Sought is the biaxial strain in the (0001) plane that brings the volume per atom of CdS (wurtzite) to 24.32 Å³, to within 0.04 Å³, as calculated with LDA in GPAW. Runs can be done only at -1.2, 0, +1.2 and +2.4 %.

Starting at 0 %, the result is 23.77 Å³.

The value so far is too low. Since stretching a crystal usually gives it more volume, the next setting is +2.4 %, which gives 24.34 Å³.

The search therefore ends here, after two runs, with a result close enough to 24.32 Å³.

Exactly 24.32 Å³ would lie near +2.32 %, interpolated between the runs.